Which of 17 films with (111) faces has an electron affinity of 2.63 eV, to within 0.10 eV? To answer this, the electron affinity is calculated candidate by candidate with HSE06@PBE, using GPAW. The crystal structures were taken from an earlier relaxation with PBEsol. The following table lists the band gap of each candidate, as known from earlier calculations.

| candidate | crystal structure | film | band gap (eV) |
|---|---|---|---|
| Cs2ZrI6(111) | Fm-3m | 20.0 Å | 3.010 |
| Na2Te(111) | antifluorite | 8.4 Å | 2.916 |
| Si4H(111) | – | 13 Å, H-capped, H at the surface | 1.600 |
| Li2Te(111) | antifluorite | 3.7 Å | 3.750 |
| SrF2(111) | fluorite | 10.0 Å | 8.446 |
| Si4Br(111) | – | 13 Å, H-capped, Br at the surface | 1.472 |
| K2Na4S3(111) | – | 11 Å, K at the surface | 2.234 |
| Si4F(111) | – | 13 Å, H-capped, F at the surface | 1.466 |
| Rb2Se(111) | antifluorite | 9.2 Å | 2.559 |
| Mg2Si(111) | – | 15 Å, Mg at the surface | 0.895 |
| Mg2OsH6(111) | Fm-3m | 11.5 Å | 4.561 |
| Li8Ag2O5(111) | – | 13 Å, Ag at the surface | 1.307 |
| SrCl2(111) | fluorite | 16.0 Å | 6.614 |
| Cs2TeI6(111) | Fm-3m | 13.4 Å | 1.979 |
| C(111) | diamond | 12.3 Å, H-capped | 3.385 |
| Na3LiO2(111) | – | 13 Å, Li at the surface | 3.639 |
| Li2S(111) | antifluorite | 13.1 Å | 4.399 |

Earlier results for films with (111) faces show that those with a larger band gap mostly have a smaller electron affinity, and this guides the choice of the next candidate. We begin with K2Na4S3(111), and the calculation gives 0.84 eV. Since the result lies below the target, we turn to a crystal with a smaller band gap, namely Mg2Si(111) at 0.895 eV. It gives 2.62 eV. The crystal therefore matches the target within the tolerance and is the one the search was looking for.